Choice of the isotropic strain for a given volume per atom of SnTe (rock salt)

At which isotropic strain does the volume per atom of SnTe (rock salt) reach 28.86 Å³, within 0.20 Å³? We answer this with PBEsol calculations in the unnamed code. The available settings are -3, -2.5, -2, 0, +0.5 and +1.5 %. No other settings can be run.

A first calculation at 0 % yields 31.09 Å³. The value so far is too high. Since a stretched lattice has more volume per atom, the next setting is -2.5 %. It gives 28.82 Å³.

At -2.5 %, the result of 28.82 Å³ lies within tolerance of the target. The search ends here. An interpolation between runs puts the exact value of 28.86 Å³ at about -2.456 %.